Goal: find, among 9 films with (11-20) faces, a crystal whose surface energy is within 0.090 J/m² of 0.728 J/m². The surface energy of each candidate is calculated separately with PBE in VASP 6.6.1. The table below lists the mean nearest-neighbour distance of every candidate, taken from earlier calculations.

| candidate | crystal structure | film | mean nearest-neighbour distance (Å) |
|---|---|---|---|
| LiBC(11-20) | P6_3/mmc | 5.5 Å | 1.708 |
| GaP(11-20) | R-3m | 3.9 Å | 2.264 |
| CrAuS2(11-20) | R-3m | 3.6 Å | 2.290 |
| NiRu(11-20) | R-3m | 3.9 Å | 2.429 |
| MgHgS2(11-20) | R3m | 8.3 Å | 2.442 |
| FeNiPt(11-20) | P3m1 | 4.0 Å | 2.443 |
| AlGa2Sb3(11-20) | P3m1 | 6.6 Å | 2.688 |
| Ga2InSb2As(11-20) | P3m1 | 4.4 Å | 2.585 |
| In5As4P(11-20) | R3m | 4.3 Å | 2.593 |

Earlier results for films with (11-20) faces show that those with a larger mean nearest-neighbour distance mostly have a lower surface energy. This guides the choice of candidates.

The first candidate is MgHgS2(11-20), with a surface energy of 0.335 J/m².

The result falls short of the target. Moving to a smaller mean nearest-neighbour distance, we take CrAuS2(11-20) (2.290 Å), which gives 0.452 J/m².

Below target, so the search moves to GaP(11-20), with a smaller mean nearest-neighbour distance (2.264 Å), and obtains 0.667 J/m².

This value matches the target of 0.728 J/m² within the tolerance, so the search ends with this crystal.